The longitudinal speed of sound of crystals that contain nickel and the search for a wanted value

Which of 11 crystals that contain nickel has a longitudinal speed of sound of 4.73 km/s, within 0.04 km/s? Calculations with EAM in LAMMPS answer this, one candidate at a time.

The mean atomic mass is already known for every candidate and is listed in the table below.

| candidate | structure | mean atomic mass (u) |
|---|---|---|
| FeCoNi2 | I-4m2 | 58 |
| Fe3CoNiPt | Amm2 | 80 |
| Co3Ni3Cu2 | P4mm | 60 |
| FeNi2Pd | I4/mmm | 70 |
| NiPd | P4/nmm | 83 |
| Fe3CoNi2 | C2/m | 57 |
| Co2NiCu | R3m | 60 |
| CoNi2Pd | C2/m | 71 |
| Ni3PdPt4 | P4mm | 133 |
| Ta4NiPt | I422 | 163 |
| CoNi4Pd2Pt | P4mm | 88 |

Earlier results for crystals that contain nickel show that those with a higher mean atomic mass mostly have a lower longitudinal speed of sound. This guides the choice among the candidates.

For the first candidate, Co2NiCu, the longitudinal speed of sound is found to be 5.30 km/s. Being too high, this points towards a higher mean atomic mass. The candidate NiPd, with a mean atomic mass of 83 u, gives 4.65 km/s. The last two results, read as a straight line, place the target at a mean atomic mass of about 80 u. This points to Fe3CoNiPt, the nearest of the remaining candidates at 80 u, which gives 4.30 km/s. The result for Fe3CoNiPt departs from the target, against the rule of thumb, which makes clear that the mean atomic mass is not all that counts. The search proceeds nonetheless. To raise the result, a crystal with a lower mean atomic mass is chosen, namely FeNi2Pd at 70 u, and it yields 4.73 km/s. With this value inside the tolerance, the crystal in question has been found.